Objective: a density of 2.10 g/cm³ ± 0.03 g/cm³ for SiS2 (Ibam), reached by adjusting the pressure. Method: r2SCAN, run in the unnamed plane-wave code. The search is confined to 0, 0.3, 0.7, 1.5, 1.8, 4.2, 5, 7.5, 9, 10, 18, 30, 45 and 60 GPa, since runs are possible at these settings only.

Run 1 at 0 GPa: 1.92 g/cm³. The result so far is too low, and pressure raises the density. On that basis the search continues with 4.2 GPa, which returns 2.42 g/cm³. By a linear estimate the target lies at about 1.51 GPa. The nearest setting, 1.5 GPa, is run next and gives 2.19 g/cm³.

Fitting a straight line to the last two results puts the target near 0.44 GPa. A run at 0.3 GPa, the nearest available setting, yields 2.00 g/cm³. A straight line through the last two runs reaches the target at about 0.93 GPa. The nearest available setting, 0.7 GPa, gives 2.08 g/cm³. That meets the target of 2.10 g/cm³ within the set tolerance, so no further runs are needed.